This example shows how to search 12 crystals that contain gallium for a formation energy of -0.2141 eV/atom, to within 0.0500 eV/atom, by calculating the formation energy of one candidate at a time with PBEsol+D3 in SIESTA.

The table below lists the volume per atom of each candidate, taken from earlier calculations.

```
candidate	volume per atom (Å³)
AlGaIn2O6 (P-6m2)	11.314
AlGa3Bi2P2 (Amm2)	25.431
GaTlSe2 (I4/mcm)	25.119
Ga2PN (Cm)	15.423
GaAl3As4 (Cm)	22.910
GaIn6As7 (R3m)	27.426
Ga6Sb2As3P (P1)	24.089
GaInN2 (P3m1)	13.428
Ga5Sb4As (Imm2)	27.407
GaIn3Sb2As2 (P-4m2)	29.858
GaAgO2 (P6_3/mmc)	11.881
Ga4AsP3 (P-43m)	20.724
```

We can use earlier results for crystals that contain gallium here: those with a larger volume per atom mostly have a higher formation energy, so this guides the choice.

The search starts with GaIn3Sb2As2, for which we obtain -0.1439 eV/atom. That is too high, so we pick a crystal with a smaller volume per atom: GaIn6As7, whose volume per atom is 27.426 Å³. It gives -0.2179 eV/atom. The result is near enough to -0.2141 eV/atom, and this crystal is the one we wanted.